Adjusting biaxial strain in the (11-20) plane to reach a chosen band gap in AlGaIn2O6 (P-6m2)

This workflow looks for the biaxial strain in the (11-20) plane that brings the band gap of AlGaIn2O6 (P-6m2) to 1.89 eV, allowing a deviation of 0.01 eV, and answers the question with WC calculations in GPAW 26.7.0. A prior relaxation with PBEsol provided the crystal structures on which these calculations are based. No runs can be made between the listed settings, which are -2, -1, 0, +1 and +2 %.

The first run, at 0 %, gives 1.78 eV. As the result is too low and the direction of change is not yet known, the workflow tries −2 % next and obtains 1.89 eV. The target is met at −2 %, with 1.89 eV, and the workflow finishes after two runs.